**Looking among crystals that contain aluminium for a given minimum direct gap**

Question: which of the 13 crystals that contain aluminium has a minimum direct gap of 2.06 eV, within 0.10 eV? I calculate the minimum direct gap with PBE in PySCF, one candidate at a time. I did not relax the structures with the method used for these numbers. They were relaxed with LDA first.

For all candidates the mean atomic mass is known beforehand, as listed here:

```
candidate           mean atomic mass (u)
TaAlPb2O6 (P4/mmm)                    72
AlIn2Sb3 (P3m1)                      104
AlGaIn6N8 (P3m1)                      56
Al3In2As5 (R3m)                       69
Al3AsP2 (P3m1)                        36
InAlSb2 (P-4m2)                       96
Al3InN4 (Pm-3m)                       31
GaAlSb2 (P3m1)                        85
Al3SbP2 (P3m1)                        44
Al2AsP (P3m1)                         40
AlB2N3 (P6_3mc)                       15
AlGa2P3 (P3m1)                        43
NbAlPb2O6 (P4/mmm)                    63
```

Earlier results for crystals that contain aluminium show that those with a higher mean atomic mass mostly have a smaller minimum direct gap. I use this to choose the next candidate.

Run 1 is TaAlPb2O6, giving 1.35 eV.

That is below the target. I move to a lower mean atomic mass and take AlGaIn6N8 (56 u), which gives 0.48 eV.

The result for AlGaIn6N8 moved away from the target, against the rule of thumb, so mean atomic mass is not all that counts. I carry on. Since the value is too low, I pick Al3AsP2, whose mean atomic mass is lower at 36 u. Result: 2.54 eV.

Linear estimate: a mean atomic mass of about 41 u. Among the remaining crystals Al2AsP comes closest at 40 u. It gives 2.19 eV.

Too high, so next a crystal with a higher mean atomic mass: AlGa2P3, at 43 u. It gives 2.06 eV.

This crystal meets the target of 2.06 eV, and the search is over.